Which of 14 crystals of space group P3m1 reaches a transverse speed of sound of 4.49 km/s, within 0.10 km/s? To answer this, I computed the transverse speed of sound of one candidate at a time with PBEsol in GPAW.

Earlier calculations provide the mean nearest-neighbour distance for each of the candidates. These values are collected in the table below.

```
candidate,mean nearest-neighbour distance (Å)
AlInSbAs,2.558
Cd2HgTe3,2.805
Sn2PbTe2Se,3.071
Mg4TeSe3,2.595
AlNiCu,2.462
Ge2SnSe2S,2.706
LiGaS2,2.262
Al3AsPN,2.153
Si3PbC4,1.917
LiInS2,2.400
Cd2HgS3,2.527
TaVC,2.082
Zn2BeSeS2,2.232
SiGeSn2,2.564
```

Within crystals of space group P3m1, earlier calculations show that the transverse speed of sound mostly moves against the mean nearest-neighbour distance, such that a larger mean nearest-neighbour distance means a lower transverse speed of sound. The search followed this trend.

My first calculation was for AlNiCu, giving 2.92 km/s. With the result too low, I selected TaVC, which has a smaller mean nearest-neighbour distance of 2.082 Å. It yielded 3.39 km/s. The result lies below the target, which calls for a smaller mean nearest-neighbour distance. I took Si3PbC4, at 1.917 Å, and its calculation gave 4.73 km/s. The search did not yield a crystal with the target value of 4.49 km/s. From the trend in my results and the rule I followed, the mean nearest-neighbour distance of such a crystal should lie between 1.917 Å and 2.082 Å, but no candidate that I have not yet computed falls there. The closest was Si3PbC4, with 4.73 km/s.